At which share of Al replaced by Ga does the formation energy of Sc4Al3InN8 (P2/m) reach -1.3997 eV/atom, within 0.0200 eV/atom? Calculations with PET-OMAD-S in UPET 0.3.1 answer this. The calculations can be done at 0, 33.3, 66.7 and 100 % only.

The first run, at 66.7 %, gives -1.1440 eV/atom. This lies above the target. To learn which way to go, a second run follows at 33.3 %. It yields -1.2721 eV/atom. Drawing a straight line through the last two results gives about 0 %. The run at 0 %, the nearest setting, yields -1.4003 eV/atom. The result lies within the tolerance. No further runs are needed.